**Finding the pressure that gives GeC (P3m1) the wanted lattice parameter a**

The aim here is to find the pressure at which GeC (P3m1) has a lattice parameter a of 3.14 Å, within 0.01 Å. The calculations use r2SCAN in GPAW. Keep in mind that results exist only at 0, 5, 10 and 20 GPa.

Starting at 0 GPa, we get 3.23 Å. The value so far is too high. Since pressure usually shortens the lattice parameters, the next setting to try is 10 GPa, which gives 3.18 Å. The last two points, joined by a straight line, hit the target at about 18.0 GPa. At 20 GPa, the nearest setting on offer, the result is 3.14 Å. That result is within the tolerance, which ends the search.